**Tuning the mean nearest-neighbour distance of Nb2W2Mo (C2/m) through the biaxial strain in the (001) plane**

To find the biaxial strain in the (001) plane at which Nb2W2Mo (C2/m) attains a mean nearest-neighbour distance of 2.657 Å, within 0.003 Å, we performed a series of PET-OMAD-S calculations with UPET 0.3.1. Since runs are possible only at -3, -2, -1 and 0 %, the answer is restricted to these values.

At 0 %, the initial run gives 2.724 Å. It is known that stretching a crystal usually moves its atoms apart. As the current result was too high, this pointed to -1 % as the next setting, and the run there gave 2.701 Å. A straight line through the last two results reaches the target at about -2.9 %. The nearest available setting is -3 %, which gives 2.658 Å. This value lies within the tolerance, so the search was complete after three runs.